# Tuning the density of CsOs2O6 (Fd-3m) by biaxial strain in the (001) plane

Target: a density of 7.652 g/cm³ for CsOs2O6 (Fd-3m), within 0.030 g/cm³. Variable: biaxial strain in the (001) plane. Method: r2SCAN in VASP. The set of possible settings is fixed. It consists of -3, -1.5, 0, +1.5 and +3 %.

The search begins at -1.5 %, with a result of 7.792 g/cm³. Because stretching a crystal usually lowers its density and the current value is too high, the next setting to try is +1.5 %. This yields 7.511 g/cm³. By a linear estimate the target lies near 0.0 %. The nearest setting available is 0 %. Result: 7.649 g/cm³. The run at 0 % gives 7.649 g/cm³. This meets the target of 7.652 g/cm³. The search took three runs.